# Finding the biaxial strain in the (001) plane that gives NaAlH4 (I4_1/a) a chosen minimum direct gap

The aim is to set the biaxial strain in the (001) plane so that NaAlH4 (I4_1/a) reaches a minimum direct gap of 4.724 eV, to within 0.005 eV. Calculations with PBE+D3 in GPAW are used for this. Only a fixed set of settings is allowed: -4.5, -3, -1.5 and 0 %.

Run one, at 0 %, returns 4.800 eV. The first setting was the outermost one available. Its value was too high. So the remaining choices all lie on one side. We try -1.5 % next and obtain 4.768 eV. On a straight line through the last two results, the target lies at about -3.6 %. At -3 %, the nearest available setting, we get 4.724 eV. That lies within the tolerance. The search is complete after three runs.